## Searching single layers for a chosen density of states near the Fermi level

The question is which of 12 single layers has a density of states near the Fermi level of 0.664 states/eV per atom, within 0.030 states/eV per atom. We calculate the density of states near the Fermi level with PW91 in GPAW 26.7.0, one candidate at a time.

We can start from what earlier calculations tell us, namely the mean nearest-neighbour distance of each candidate:

```json
[
  {"candidate": "NbSO", "mean nearest-neighbour distance (Å)": 2.2220},
  {"candidate": "NiSBr", "mean nearest-neighbour distance (Å)": 2.3069},
  {"candidate": "HfBiCl", "mean nearest-neighbour distance (Å)": 2.7944},
  {"candidate": "V2Te3S", "mean nearest-neighbour distance (Å)": 2.5309},
  {"candidate": "ReSeS", "mean nearest-neighbour distance (Å)": 2.4499},
  {"candidate": "NbSeO", "mean nearest-neighbour distance (Å)": 2.2688},
  {"candidate": "TaWSe4", "mean nearest-neighbour distance (Å)": 2.5809},
  {"candidate": "Ti2Te3S", "mean nearest-neighbour distance (Å)": 2.6072},
  {"candidate": "NbWSe4", "mean nearest-neighbour distance (Å)": 2.5791},
  {"candidate": "VWSe4", "mean nearest-neighbour distance (Å)": 2.5206},
  {"candidate": "NbTeO", "mean nearest-neighbour distance (Å)": 2.3470},
  {"candidate": "SnTeSe", "mean nearest-neighbour distance (Å)": 2.8946}
]
```

Among single layers, a larger mean nearest-neighbour distance has mostly gone with a lower density of states near the Fermi level in earlier results, so we can use the mean nearest-neighbour distance as a guide. Let's begin with TaWSe4. Its density of states near the Fermi level is 0.570 states/eV per atom. We're under the target, so the next candidate should have a smaller mean nearest-neighbour distance. VWSe4 has 2.5206 Å, and it comes out at 0.649 states/eV per atom. So this crystal is the match, and the search ends after two runs.